We look for a crystal with a maximum zone-centre phonon frequency without LO shift of 247 cm⁻¹, give or take 20 cm⁻¹, among 16 crystals that contain strontium. Each candidate is calculated in turn with SevenNet-l3i5 in SevenNet 0.13.0. The candidates and their bulk modulus, as known from earlier calculations, are these:

| candidate | bulk modulus (GPa) |
|---|---|
| Sr4NbSbO8 (C2/m) | 81 |
| Ba2SrZr3O9 (Amm2) | 145 |
| Sr3MgNb2O9 (P-3m1) | 133 |
| SrZrI2 (P-3m1) | 42 |
| SrTi2PbO6 (Fm-3m) | 167 |
| Sr2CaRu3O9 (P4/mmm) | 152 |
| SrCa2N2 (P-3m1) | 64 |
| SrCa2P2 (P-3m1) | 39 |
| BaSrIr2O6 (P4/mmm) | 168 |
| Sr2ScNbO6 (P4/mmm) | 146 |
| Sr2NbSnO6 (C2/m) | 121 |
| SrZrAg2Te4 (Cmm2) | 19 |
| BaSrNb2O6 (Fm-3m) | 169 |
| BaSr2Hf3O9 (P4/mmm) | 162 |
| Sr2ZrHfO6 (P4mm) | 145 |
| Sr2TaRuO6 (C2/m) | 171 |

To choose among the candidates, we relied on a trend seen in earlier results for crystals that contain strontium: a higher bulk modulus mostly comes with a higher maximum zone-centre phonon frequency without LO shift. Our first candidate, SrCa2N2, gives a maximum zone-centre phonon frequency without LO shift of 382 cm⁻¹. Too high, so we move to a lower bulk modulus. The candidate SrCa2P2 has 39 GPa and gives 253 cm⁻¹. That matches the target of 247 cm⁻¹, and the search stops after two runs.